Which strain along [010] under uniaxial stress gives FeCo7 (Cmm2) the wanted density

Search log for FeCo7 (Cmm2): which strain along [010] under uniaxial stress gives a density of 8.71 g/cm³, with a tolerance of 0.01 g/cm³? Each point is a MACE-MPA-0 calculation in MACE. Only -2, -1, 0, +1 and +2 % are available as settings for the runs.

The search starts at 0 %, which gives 8.81 g/cm³. Because stretching a crystal usually lowers its density, a value that is too high means stepping toward +1 %. Result: 8.76 g/cm³. Drawing a straight line through the two latest results puts the target at about +2.0 %, so +2 % is used as the nearest available setting. Result: 8.71 g/cm³. Close enough to 8.71 g/cm³. Done after three runs.